**Density of crystals that contain oxygen: search for a target value**

To find which of 10 crystals that contain oxygen has a density of 4.545 g/cm³ within 0.200 g/cm³, candidates are calculated singly with vdW-DF-cx+U in VASP 6.6.1.

The mean atomic mass is already known for each candidate:

<table>
<tr><th>candidate</th><th>mean atomic mass (u)</th></tr>
<tr><td>CaCO3 (R-3c)</td><td>20.02</td></tr>
<tr><td>VO2 (fluorite)</td><td>27.65</td></tr>
<tr><td>ZrMo2O8 (P-3m1)</td><td>37.37</td></tr>
<tr><td>HfO2 (fluorite)</td><td>70.16</td></tr>
<tr><td>MgCO3 (R-3c)</td><td>16.86</td></tr>
<tr><td>MgZnO2 (Cmmm)</td><td>30.42</td></tr>
<tr><td>CeO2 (fluorite)</td><td>57.37</td></tr>
<tr><td>ZrO2 (fluorite)</td><td>41.07</td></tr>
<tr><td>ZrW2O8 (P-3m1)</td><td>53.35</td></tr>
<tr><td>ZnCdO2 (R3m)</td><td>52.45</td></tr>
</table>

Among crystals that contain oxygen, a higher mean atomic mass has mostly gone with a higher density in earlier results. The search uses this to pick the next candidate. The search starts with CeO2, which gives 7.039 g/cm³. The result exceeds the target. ZrO2, whose mean atomic mass is lower at 41.07 u, follows and gives 6.246 g/cm³. Too high, so the search moves to a lower mean atomic mass. VO2, with 27.65 u, gives 5.152 g/cm³. The last two results, joined by a straight line, point to a mean atomic mass of about 20.20 u. CaCO3, at 20.02 u, is the closest left and gives 2.707 g/cm³. Over four runs, no crystal with the wanted mean atomic mass was found. The rule guiding the search, together with the results, puts this value between 20.02 u and 27.65 u. None of the untried candidates lies in that interval. VO2 came closest, at 5.152 g/cm³.